Candidates from crystals that contain oxygen for a required bulk modulus

Candidates: 14 crystals that contain oxygen. Wanted: a bulk modulus of 163.9 GPa, allowing 6.0 GPa. Each is calculated in turn with SevenNet-l3i5 in SevenNet 0.13.0. Volume per atom for each candidate, from earlier calculations:

| candidate | structure | volume per atom (Å³) |
|---|---|---|
| Ca9Ge2SnO3 | P-3m1 | 21.804 |
| YGa2InO6 | Cm | 12.804 |
| La2YScO6 | Pm | 17.016 |
| YTaO4 | Pmn2_1 | 22.419 |
| Hf2SiGeO8 | C222 | 12.043 |
| Ti2MnCdO6 | R-3 | 11.739 |
| BaCNClO | P2_1/m | 20.268 |
| Hf5SN5O | Cm | 13.151 |
| RuBiO3 | R3m | 13.614 |
| La3Al2GaO9 | P-3m1 | 11.361 |
| Sr2HfSnO6 | P4/m | 13.874 |
| Lu2Zr2O7 | Fd-3m | 13.011 |
| Mg2Zn3CdO6 | Cm | 13.052 |
| CdO | rock salt | 13.707 |

In earlier results for crystals that contain oxygen, a lower bulk modulus was mostly found together with a larger volume per atom. This steers the choice.

Began with Hf2SiGeO8 and got 191.4 GPa.

Result above target. Next candidate Sr2HfSnO6, whose volume per atom of 13.874 Å³ is larger. It gives 151.5 GPa.

Linear estimate from the last two results: target near a volume per atom of 13.305 Å³. Closest remaining candidate is Hf5SN5O (13.151 Å³). Result: 162.9 GPa.

Match found: this is the crystal that was looked for. Search closed.